Among 13 crystals that contain copper, a crystal with a longitudinal speed of sound of 4.74 km/s (tolerance 0.10 km/s) is sought. Each candidate is calculated separately with MACE-MPA-0 in MACE.

Earlier calculations give the following values of mean nearest-neighbour distance for the candidates.

| candidate | structure | mean nearest-neighbour distance (Å) |
|---|---|---|
| Cr4InCuS8 | F-43m | 2.40 |
| TlCuTe2 | P-4m2 | 2.69 |
| CuIr | P-3m1 | 2.62 |
| Ti2CuW2 | Cm | 2.66 |
| FeCu3Sb2 | P4mm | 2.61 |
| Al3NiCuRu | P3m1 | 2.53 |
| ZrCu2Ag | Heusler | 2.75 |
| CoCuSn8 | C222 | 2.71 |
| CuGe3TeSe3 | P4/mmm | 2.78 |
| Cu3Ag | Cu3Au type | 2.68 |
| CaCu2GeTe4 | Aem2 | 2.66 |
| YInCu2O4 | C2/m | 1.95 |
| NiCu3Ir4 | P2 | 2.60 |

For crystals that contain copper, earlier results indicate that mean nearest-neighbour distance and longitudinal speed of sound mostly move in opposite directions: a larger mean nearest-neighbour distance goes with a lower longitudinal speed of sound. This relation is used to select candidates.

The search begins with Ti2CuW2, which gives 4.50 km/s.

The value is too low. FeCu3Sb2, with its smaller mean nearest-neighbour distance of 2.61 Å, is calculated next and yields 3.84 km/s.

The value for FeCu3Sb2 deviates from the trend expected from its mean nearest-neighbour distance. Factors other than mean nearest-neighbour distance evidently contribute. The search goes on. To raise the result, Cr4InCuS8 is chosen, whose mean nearest-neighbour distance is smaller (2.40 Å). Its value is 5.65 km/s.

Linear estimate: target at mean nearest-neighbour distance ≈ 2.51 Å. Nearest remaining candidate: Al3NiCuRu, mean nearest-neighbour distance 2.53 Å. Result: 6.10 km/s.

Al3NiCuRu moves the result in the wrong direction. The rule based on mean nearest-neighbour distance does not hold in this case, and the search is continued. To lower the result, NiCu3Ir4 is chosen, whose mean nearest-neighbour distance is larger (2.60 Å). Its value is 4.76 km/s.

This is the crystal that was looked for. No further candidates are examined.